Finding a crystal with a chosen cohesive energy among crystals that contain barium

Target: cohesive energy of 5.071 eV/atom ± 0.080 eV/atom among 12 crystals that contain barium. Candidates are calculated one by one with AFQMC in the unnamed plane-wave code. Structures were relaxed beforehand with r2SCAN.

Already available for all candidates is the mean atomic mass:

```json
[
  {"candidate": "BaCaO4 (Cmmm)", "mean atomic mass (u)": 40.2},
  {"candidate": "BaO (NiAs type)", "mean atomic mass (u)": 76.7},
  {"candidate": "BaO2 (I4/mmm)", "mean atomic mass (u)": 56.4},
  {"candidate": "BaBiAsO6 (P312)", "mean atomic mass (u)": 57.5},
  {"candidate": "Ba2SiO4 (I4/mmm)", "mean atomic mass (u)": 52.4},
  {"candidate": "Ba2SiGeN4 (I-4)", "mean atomic mass (u)": 53.9},
  {"candidate": "BaSrO4 (Cmmm)", "mean atomic mass (u)": 48.2},
  {"candidate": "BaAs (P-6m2)", "mean atomic mass (u)": 106.1},
  {"candidate": "BaSb (P-6m2)", "mean atomic mass (u)": 129.5},
  {"candidate": "BaC2 (C2/m)", "mean atomic mass (u)": 53.8},
  {"candidate": "BaP (P-6m2)", "mean atomic mass (u)": 84.2},
  {"candidate": "BaO (P6_3/mmc)", "mean atomic mass (u)": 76.7}
]
```

The choice of candidates follows a trend seen earlier for crystals that contain barium. Those with a higher mean atomic mass mostly have a lower cohesive energy. Run 1, BaSb: 3.520 eV/atom. To bring the value up, BaO (NiAs type) is chosen for its lower mean atomic mass (76.7 u). Result: 5.076 eV/atom. This crystal matches the target within the tolerance, which ends the search after two runs.